**Finding the pressure that gives NaYS2 (R-3m) a chosen mean nearest-neighbour distance**

What pressure gives NaYS2 (R-3m) a mean nearest-neighbour distance of 2.758 Å, within 0.001 Å? PET-OMAD-S calculations in UPET 0.3.1 provide the answer. The choice is limited to 0, 0.5, 1 and 2 GPa, since runs are possible only there.

Starting at 0 GPa, the value is 2.766 Å. The value so far is too high. Since pressure usually brings the atoms closer together, the next setting is 1 GPa, which gives 2.751 Å. A linear estimate from the last two runs puts the target near 0.53 GPa. The closest available setting is 0.5 GPa, which gives 2.758 Å. The search therefore ends, since the result is within the tolerance.